Problem: determine the biaxial strain in the (0001) plane that gives GaInS3 (R32) a band gap of 1.165 eV ± 0.010 eV. Method: HSE06@PBE, as run in GPAW. The crystal structures were relaxed beforehand with PBEsol. For this question, the available settings are -0.8, 0, +0.8 and +1.6 % only.

The first run, at 0 %, gives 1.335 eV.

The value is too high. To learn which way it moves, a second run is made at −0.8 %, and the result is 1.398 eV.

A linear estimate gives about +2.16 %. The next run uses the nearest available setting, +1.6 %, and yields 1.160 eV.

This agrees with the target of 1.165 eV to within the tolerance, which ends the search after three runs.

The table below lists all runs described above, in the order in which they were made.

| strain (%) | band gap (eV) |
|---|---|
| 0 | 1.335 |
| −0.8 | 1.398 |
| 1.6 | 1.160 |